Crystals of space group P4/mmm screened for a given bulk modulus

A bulk modulus of 295.66 GPa, within 6.00 GPa, is looked for among 10 crystals of space group P4/mmm. Candidates are calculated singly with PET-OMat-S in UPET. Values of volume per atom, known for each candidate from previous calculations, are summarised in the following table.

\begin{tabular}{lr}
\hline
candidate & volume per atom (Å³) \\
\hline
VRuN2 & 9.4 \\
W2MoO9 & 14.2 \\
TiTaC2 & 10.7 \\
ScAlN2 & 10.2 \\
Fe5Co3Ni2 & 11.4 \\
La2TiGaO6 & 12.2 \\
Ba2VPO6 & 12.7 \\
MoTeO6 & 13.9 \\
Ga2IrRu & 14.0 \\
Ti2TaAl12Mo & 15.6 \\
\hline
\end{tabular}

Among crystals of space group P4/mmm, a larger volume per atom has mostly been found together with a lower bulk modulus in earlier results. The choice of the next candidate was guided by this.

First, W2MoO9 is tried, giving 210.68 GPa. Since the value is too low, a smaller volume per atom is looked for. Fe5Co3Ni2 (11.4 Å³) is chosen and gives 161.13 GPa. Against the rule of thumb, Fe5Co3Ni2 led further from the target, which shows that more than the volume per atom matters. The search is continued nonetheless. With the result below the target, VRuN2 is calculated next, as its volume per atom of 9.4 Å³ is smaller. This yields 296.01 GPa. With this, the sought crystal is found, and no further candidates were calculated.